Target: an ionisation energy of 6.796 eV, within 0.080 eV. Candidates: 12 films with (100) faces. Method: PBEsol in the unnamed code, one candidate per run. Earlier calculations give the band gap of each candidate:

| candidate | crystal structure | film | band gap (eV) |
|---|---|---|---|
| Ga5SbAs2P2(100) | Imm2 | 4.0 Å | 0.8 |
| ZrGeO4(100) | C2/m | 16.9 Å | 3.4 |
| CdHgS2(100) | Pna2_1 | 14.3 Å | 0.8 |
| Ag2HgGeSe4(100) | I-42m | 8.8 Å | 0.5 |
| YTaO4(100) | P2_1 | 15.3 Å | 2.9 |
| SrCaTi2O6(100) | I-42m | 8.1 Å | 2.5 |
| AlIn2SbP2(100) | Imm2 | 6.3 Å | 0.2 |
| Zn3CdO4(100) | – | 11 Å, Cd at the surface | 0.7 |
| Li3SbO4(100) | I4/mmm | 10.4 Å | 1.8 |
| TiGeO4(100) | Cmmm | 6.4 Å | 2.6 |
| ThHfSi2O8(100) | I-4m2 | 3.4 Å | 3.7 |
| AlAgHg2S4(100) | I-42m | 11.5 Å | 1.3 |

Within films with (100) faces, earlier results indicate that the ionisation energy is mostly higher where the band gap is larger. This guides which candidate comes next. Candidate one is AlAgHg2S4(100), at 6.347 eV. This is too low, so the next candidate has a larger band gap: Li3SbO4(100), at 1.8 eV. It gives 5.807 eV. The result for Li3SbO4(100) moved away from the target, against the rule of thumb, so the band gap is not all that counts. The search goes on. Since the result lies below the target, YTaO4(100) comes next, with a larger band gap of 2.9 eV. Its value is 6.822 eV. The search ends here. This crystal meets the target of 6.796 eV.